Finding one of the crystals that contain titanium with the wanted longitudinal speed of sound

Which of 13 crystals that contain titanium has a longitudinal speed of sound of 9.1 km/s, within 0.2 km/s? To answer this, we calculated the longitudinal speed of sound of the candidates one at a time, with GFN1-xTB in tblite.

The following table lists the candidates together with their mean atomic mass, known in advance.

| candidate | structure | mean atomic mass (u) |
|---|---|---|
| TiSi4GeN8 | I-4 | 24.6 |
| HfTi3C2N2 | Pmm2 | 46.8 |
| HfTi5C2N2 | C2 | 47.0 |
| TiC | rock salt | 29.9 |
| Ti4VC5 | R-3m | 30.2 |
| HfTiV2C2N2 | P4/mmm | 47.5 |
| TiIr7 | Fm-3m | 174.2 |
| Ti2VCN2 | C2 | 31.1 |
| TiS2 | Fd-3m | 37.3 |
| Ti5MoC6 | C2/m | 33.9 |
| Ti2CN | P4/mmm | 30.4 |
| Hf2Ti5N7 | Immm | 49.6 |
| Ti4MoN3 | P6_3/mmc | 41.2 |

Among crystals that contain titanium, a higher mean atomic mass has generally gone together with a lower longitudinal speed of sound in earlier results, so the search was steered accordingly. Our starting point was TiC, for which the calculation gave 9.5 km/s. With the value above the target, we moved to TiS2, whose mean atomic mass of 37.3 u is higher, and found 4.1 km/s. That was lower than wanted, so the search continued with Ti4VC5, which has a lower mean atomic mass at 30.2 u. Its result was 9.1 km/s. With this result the sought crystal had been found, and no further candidates were examined.